This search targets a lattice parameter a of 5.4460 Å (within 0.0030 Å) for HfSi3O8 (Fmm2), varying the pressure. All runs use PBEsol in VASP 6.6.1. Runs can be performed at 0, 1.5, 3 and 6 GPa, but not at any intermediate setting.

The first calculation, at 0 GPa, yields 5.4623 Å. Given that pressure usually shortens the lattice parameters, we step from a result that is too high to 1.5 GPa. There we find 5.4469 Å. This matches the target of 5.4460 Å within the tolerance, so the search ends.